Task: find the pressure at which the Fermi velocity of ZrTiN2 (P4/mmm) reaches 7.41 ×10⁵ m/s within 0.01 ×10⁵ m/s, using r2SCAN calculations in VASP. Runs can be made at 0, 1.5, 3 and 6 GPa only.

First, at 0 GPa, the result is 7.23 ×10⁵ m/s. Since the first run, at an end setting, already gave a value that is too low, only one side is left. Next: 3 GPa, giving 7.33 ×10⁵ m/s.

A straight line through the last two runs reaches the target near 5.4 GPa. The nearest available setting, 6 GPa, gives 7.41 ×10⁵ m/s. This lies within the tolerance. Done after three runs.